**Finding a wanted effective hole mass among crystals of two elements**

Question: which of 9 crystals of two elements has an effective hole mass of 0.296 mₑ, within 0.050 mₑ? The effective hole mass is calculated with HLE17 in VASP 6.6.1, one candidate at a time. The structures were relaxed beforehand with HSE06+D3, a different method. The table lists the band gap of each candidate, as known from earlier calculations.

```
candidate  structure  band gap (eV)
HfSe2      CdI2 type          0.858
HgCl          I4/mmm          2.960
MoSe2            R3m          1.153
HgI           I4/mmm          1.990
GaSe             R3m          1.502
Bi2Te3           R3m          0.712
HgBr          I4/mmm          2.482
HgF           I4/mmm          1.901
Bi2Te3          R-3m          0.788
```

For crystals of two elements, earlier results suggest that the effective hole mass is mostly larger where the band gap is larger, so the choice follows the band gap.

First up is HgI, at 0.941 mₑ. This is too high. The next candidate should have a smaller band gap. GaSe, at 1.502 eV, gives 0.449 mₑ. From the last two results, a straight line points to a band gap near 1.350 eV. MoSe2 is nearest among those left, with 1.153 eV, and gives 1.125 mₑ. MoSe2 breaks the rule of thumb and moves away from the target. Since band gap is not all that counts, the search goes on. To come down, the next choice is Bi2Te3 (R3m), whose band gap of 0.712 eV is smaller. It gives 0.270 mₑ. With this result the search has found its crystal, after four runs.